Finding the shear strain between [1-100] and [11-20] that gives Al4C3 (R-3m) a chosen band gap

We seek the shear strain between [1-100] and [11-20] at which Al4C3 (R-3m) has a band gap of 1.042 eV, within 0.020 eV. The calculations use PBEsol in VASP. The search is limited to the settings 0, +1.2, +2.4 and +3.6 %.

First run: at 0 %, the value is 1.238 eV.

An extreme setting was tried first. The value there is too high. Only one direction is left open. Setting +2.4 % is run next. It yields 1.045 eV. The result is close enough to 1.042 eV. No further run is needed.